### Share of Se replaced by Te needed for GaIn5Se6 (single layer) to reach a target formation energy

For GaIn5Se6 (single layer), the share of Se replaced by Te was sought at which the formation energy equalled −0.5461 eV/atom to within 0.0090 eV/atom. All runs used SevenNet-0 in SevenNet. Runs were restricted to 0, 16.7, 66.7, 83.3 and 100 %.

A first calculation at 16.7 % returned −0.5067 eV/atom. Too high. A further run at 66.7 % was made to establish the direction and returned −0.4164 eV/atom. The result moved away from the target. The search switched to the other side, at 0 %, which gave −0.5400 eV/atom. The result met the target of −0.5461 eV/atom within the tolerance, so no further runs were made.

The runs described above are listed below in the order in which they were carried out.

```
share replaced (%),formation energy (eV/atom)
16.7,-0.5067
66.7,-0.4164
0,-0.5400
```